### Screening crystals that contain hafnium for a target formation energy

Target: a formation energy of −0.9357 eV/atom, within 0.1000 eV/atom, among 15 crystals that contain hafnium. Each candidate is calculated in turn using PBE in VASP 6.6.1. Earlier calculations supply the volume per atom for the candidates, tabulated here.

| candidate | structure | volume per atom (Å³) |
|---|---|---|
| Hf2Pt2SeS7 | Cm | 21.83 |
| Hf3TiO8 | P-4m2 | 10.96 |
| Hf2Ti3Nb3Si8 | Pmm2 | 15.92 |
| HfAl2PbO6 | Imm2 | 10.84 |
| HfTi6C7 | R-3m | 10.53 |
| HfTiO4 | Cmmm | 11.68 |
| ZrHf2MoSi4 | Pmmm | 16.93 |
| Hf4Ge3Sn | R3m | 21.36 |
| HfTaVC3 | P-3m1 | 10.91 |
| HfFe2PbO6 | R3 | 12.27 |
| Sr2HfSnO6 | P4/mbm | 13.83 |
| HfSiGeTe6 | P2 | 49.16 |
| ZrHfGe2S8 | Immm | 21.59 |
| Hf3GeO8 | C2/m | 11.95 |
| ZrHf2TiO8 | Cmm2 | 12.28 |

In crystals that contain hafnium, as earlier results show, a higher formation energy mostly accompanies a larger volume per atom. The search uses this as a guide.

The search starts with HfTiO4, which gives −3.2628 eV/atom.

That is too low. The next candidate has a larger volume per atom: Hf2Pt2SeS7 (21.83 Å³), which gives −0.8773 eV/atom.

This crystal is the one sought, and the search ends.